# Candidates for a target band gap among crystals that contain sulfur

Among 14 crystals that contain sulfur, one with a band gap of 0.98 eV, within 0.09 eV, is sought. Calculations use LDA in FLEUR, one candidate per run. The geometries used here come from an earlier relaxation with PBEsol. The table below gives the mean atomic mass of every candidate, which is known beforehand.

```
candidate,structure,mean atomic mass (u)
Sn6SeS5,P-3m1,79
MnZnS2,Cm,46
CaSn3Se2S2,P4/mmm,77
Cd6SeS5,P-3m1,76
ZnSiS3,Cc,38
NaBiS2,R-3m,74
Hg2TeS,P-4m2,140
ZnAl2S4,spinel,35
CrAgS2,R3m,56
In2CS,R3m,68
NaPt2S3,R-3m,85
PtS,P4_2/mmc,114
LaCuSO,P4/nmm,63
CdS,zinc blende,72
```

Among crystals that contain sulfur, mean atomic mass and band gap mostly move in opposite directions in earlier results: a higher mean atomic mass goes with a smaller band gap. The search uses this.

First run: Hg2TeS, giving 0.00 eV. To raise the value, a crystal with a lower mean atomic mass is taken: PtS, at 114 u. Its result is 0.49 eV. By a linear estimate from the last two results, the target lies at a mean atomic mass near 88 u. NaPt2S3, at 85 u, is the closest remaining candidate and gives 0.96 eV. This is the crystal sought, and the search ends.